**Selection by shear modulus among crystals of space group Pca2_1**

Target for this search: a shear modulus of 109.29 GPa, within 3.00 GPa, among 8 crystals of space group Pca2_1. The candidates are calculated one by one with PET-OMat-S in UPET. The mean nearest-neighbour distance of each candidate is known from earlier calculations and is listed below.

\begin{tabular}{lr}
\hline
candidate & mean nearest-neighbour distance (Å) \\
\hline
MnPBr & 2.3246 \\
HfO2 & 2.0697 \\
HfS2 & 2.5292 \\
HfSe2 & 2.6548 \\
Al2SbAs & 2.5373 \\
MgZnSe2 & 2.5135 \\
ZrO2 & 2.0810 \\
NiBiP & 2.4051 \\
\hline
\end{tabular}

The choice is guided by a trend seen in earlier results for crystals of space group Pca2_1: where the mean nearest-neighbour distance is larger, the shear modulus is mostly lower.

For NiBiP, the first candidate, the calculation gave 27.80 GPa. Too low. Following the rule of thumb, ZrO2 was chosen next for its smaller mean nearest-neighbour distance of 2.0810 Å, and it gave 96.76 GPa. The value lies below the target. The next calculation was for HfO2, which has a smaller mean nearest-neighbour distance (2.0697 Å), and the result was 109.31 GPa. This identifies the crystal in question, and no further candidates were examined.